At which pressure does the density of CsCrP2Se7 (C2) reach 3.95 g/cm³, within 0.03 g/cm³? Runs with PET-OMat-S in UPET answer this. The available settings are 0, 0.5, 1, 1.5 and 2 GPa. No other setting can be run.

At 0 GPa, the first calculation gives 3.77 g/cm³. It is known that pressure raises the density. Because the current value is too low, the next run used 1 GPa and obtained 4.13 g/cm³. A straight line through the last two runs reaches the target at about 0.50 GPa. The nearest available setting, 0.5 GPa, gives 3.97 g/cm³. Since the result is within the tolerance, the search ends.